Among 10 crystals of two elements, the aim is to find one whose mean nearest-neighbour distance is 3.511 Å, within 0.020 Å. Each candidate is calculated in turn with LDA using SIESTA 5.4.2. For each candidate, the mean atomic mass is already known:

```
candidate    structure  mean atomic mass (u)
Ge3Sn             P3m1                    84
Ni3Pt2            C2/m                   113
ZnO        zinc blende                    41
NbIr            P4/mmm                   143
SiGe         NiAs type                    50
KBi2       cubic Laves                   152
YRh5            P6/mmm                   101
LiNb         CsCl type                    50
Ge7Sn             Amm2                    78
InC           P6_3/mmc                    63
```

Earlier results for crystals of two elements show that those with a higher mean atomic mass mostly have a larger mean nearest-neighbour distance. This guides the choice of the next candidate.

1. The search starts with NbIr, whose mean nearest-neighbour distance comes out as 2.766 Å.
2. That is too low, so a crystal with a higher mean atomic mass comes next: KBi2, whose mean atomic mass is 152 u. It gives 3.516 Å.

This crystal is the one that was looked for, so the search ends after two runs.